**Matching a target bulk modulus across crystals that contain sulfur**

Among 10 crystals that contain sulfur, we look for one with a bulk modulus of 137 GPa within 1 GPa. PET-OMAD-S calculations in UPET 0.3.1 handle one candidate after the other. Each candidate already has a volume per atom from earlier calculations. The table collects these values.

<table>
<tr><th>candidate</th><th>volume per atom (Å³)</th></tr>
<tr><td>CdHg3TeS3 (P3m1)</td><td>27.291</td></tr>
<tr><td>Ge4SeS7 (R3m)</td><td>19.143</td></tr>
<tr><td>MgZnCd2S4 (P3m1)</td><td>22.762</td></tr>
<tr><td>ZnCd4Se4S (Cm)</td><td>26.115</td></tr>
<tr><td>Zn3HgSe2S2 (P3m1)</td><td>22.175</td></tr>
<tr><td>Mg2Al3InS8 (R-3m)</td><td>19.534</td></tr>
<tr><td>MgCd2S3 (Imm2)</td><td>23.955</td></tr>
<tr><td>Zn8Hg2Te4SeS5 (R3m)</td><td>23.874</td></tr>
<tr><td>HfSiS (P4/nmm)</td><td>16.208</td></tr>
<tr><td>ScPb3S4 (Pm-3m)</td><td>23.712</td></tr>
</table>

Earlier results for crystals that contain sulfur show that those with a larger volume per atom mostly have a lower bulk modulus. This guides the choice among the candidates.

ZnCd4Se4S comes first and gives a bulk modulus of 54 GPa. That is too low, so the next candidate has a smaller volume per atom: HfSiS, at 16.208 Å³. It gives 136 GPa. The result falls within the tolerance of the target, so this crystal is the one sought, found after two runs.